Using PBE+D3 in VASP, we search for the strain along [001] under uniaxial stress that brings the band gap of SiGeS4 (I-4) to 2.12 eV, accepting any result within 0.01 eV. The setup allows runs at -1.5, 0, +1.5 and +3 % only, and nothing in between.

A first run at −1.5 % yields 2.25 eV. The first run already used the setting at the end of the range, and its value came out too high. Only settings on one side remain, so the next run used +1.5 %, which gave 2.17 eV. A linear estimate from the two most recent runs gives about +3.4 %. The nearest available setting is +3 %, which yields 2.11 eV. The value is within the tolerance, and we stopped the search at this point, after three runs in total.

Here is the full list of runs described in this section, in the order in which they were carried out.

```json
[
  {"strain (%)": -1.5, "band gap (eV)": 2.25},
  {"strain (%)": 1.5, "band gap (eV)": 2.17},
  {"strain (%)": 3, "band gap (eV)": 2.11}
]
```